GaAs (Pa-3): locating a target volume per atom as a function of pressure

A target volume per atom of 20.641 Å³ for GaAs (Pa-3), within 0.080 Å³, is approached by varying the pressure, with each run computed using r2SCAN in VASP 6.6.1. Runs could be performed at 0, 1.5, 3 and 6 GPa only.

The search is started at 3 GPa, where 20.256 Å³ is obtained.

Because pressure lowers the volume per atom and the current value was too low, 0 GPa was chosen for the next run, giving 21.095 Å³.

From a straight line through the two most recent results, the target is expected at about 1.6 GPa. At 1.5 GPa, the nearest available setting, 20.645 Å³ is obtained.

With this value, the target of 20.641 Å³ is reached within the tolerance after three runs, and the search was stopped.